### Screening crystals of space group R-3m that contain platinum by elastic constant C12

The aim is to find, among 12 crystals of space group R-3m that contain platinum, one with an elastic constant C12 of 210.4 GPa, within 4.0 GPa. Candidates are calculated one by one with SevenNet-l3i5 in SevenNet. The table lists the formation energy for each candidate, taken from earlier calculations.

<table>
<tr><th>candidate</th><th>formation energy (eV/atom)</th></tr>
<tr><td>FeNi2Pt</td><td>0.0272</td></tr>
<tr><td>HgPt6Sn</td><td>-0.1026</td></tr>
<tr><td>CoPtSi4</td><td>-0.4942</td></tr>
<tr><td>Mg2Pt3O8</td><td>-1.1619</td></tr>
<tr><td>In2AuPtGe2</td><td>-0.2645</td></tr>
<tr><td>AuHg2PtGe2</td><td>-0.0790</td></tr>
<tr><td>CoNi6Pt</td><td>0.0516</td></tr>
<tr><td>AuPt</td><td>0.0272</td></tr>
<tr><td>Cd2AuPtGe2</td><td>-0.2299</td></tr>
<tr><td>CoPtSi2Ge2</td><td>-0.3425</td></tr>
<tr><td>Zn2AuPtGe2</td><td>-0.2673</td></tr>
<tr><td>FeNi4Pt2</td><td>0.0641</td></tr>
</table>

Within crystals of space group R-3m that contain platinum, earlier results indicate that the elastic constant C12 is mostly higher where the formation energy is higher. This guides which candidate comes next.

The first candidate is AuPt, with an elastic constant C12 of 162.0 GPa.

A higher formation energy should raise the result, so FeNi4Pt2 (0.0641 eV/atom) follows and gives 210.8 GPa.

This crystal fits the target, and no further candidates are needed.